Target: a minimum direct gap of 1.637 eV, within 0.050 eV, among 9 crystals of space group C2/m that contain tellurium. Calculations run one candidate at a time, with PBE in CP2K 2026.2. The candidates, with mean nearest-neighbour distance as known from earlier calculations:

```json
[
  {"candidate": "Pb4TeSe2S", "mean nearest-neighbour distance (Å)": 3.09},
  {"candidate": "Ge4Sn3Te7", "mean nearest-neighbour distance (Å)": 3.05},
  {"candidate": "K2LaYTe4", "mean nearest-neighbour distance (Å)": 3.25},
  {"candidate": "Ge3Sn2Te5", "mean nearest-neighbour distance (Å)": 3.04},
  {"candidate": "Pb2TeS", "mean nearest-neighbour distance (Å)": 3.03},
  {"candidate": "K2LaScTe4", "mean nearest-neighbour distance (Å)": 3.17},
  {"candidate": "RbKLa2Te4", "mean nearest-neighbour distance (Å)": 3.36},
  {"candidate": "K2LaAlTe4", "mean nearest-neighbour distance (Å)": 3.12},
  {"candidate": "Pb4Te2SeS", "mean nearest-neighbour distance (Å)": 3.11}
]
```

Guide for the choice: in earlier results for crystals of space group C2/m that contain tellurium, mean nearest-neighbour distance and minimum direct gap mostly rise together, a larger mean nearest-neighbour distance with a larger minimum direct gap.

First candidate: Ge4Sn3Te7, with a minimum direct gap of 0.168 eV.

Since the value is too low, RbKLa2Te4 is tried next for its larger mean nearest-neighbour distance of 3.36 Å. It gives 1.617 eV.

Close enough to 1.637 eV, so this crystal is the one looked for.